### Screening crystals that contain mercury by formation energy

We set out to find which of 10 crystals that contain mercury has a formation energy of -2.4229 eV/atom, within 0.0600 eV/atom, calculating the formation energy with LDA in SIESTA 5.4.2 for one candidate at a time. Below, each candidate appears with its mean atomic mass, which was available from the outset.

```
candidate           mean atomic mass (u)
Cs2CdHgCl6 (Fm-3m)                 79.15
HgSe (wurtzite)                   139.78
Zn2HgS3 (R3m)                      71.25
Sc2HgTe2Se2 (R3m)                 100.52
MgHgPd2O4 (C2/m)                   62.72
ZnCd2Hg2Se5 (Imm2)                108.62
HgPb3Te3Se (Amm2)                 160.50
HgCdTe2 (I-42d)                   142.05
Mg2In2HgSn (Pm)                    99.59
Mg3HgO4 (Cm)                       42.19
```

Within crystals that contain mercury, earlier results show the mean atomic mass and the formation energy rising together for the most part, with a higher mean atomic mass mostly meaning a higher formation energy, and this informed the order of the search.

For Cs2CdHgCl6, the first candidate, the formation energy turned out to be -1.6402 eV/atom. This is too high, so we turned next to a crystal with a lower mean atomic mass, namely Mg3HgO4, whose mean atomic mass is 42.19 u. It gave -2.4493 eV/atom. That matches the target of -2.4229 eV/atom, and the search was complete.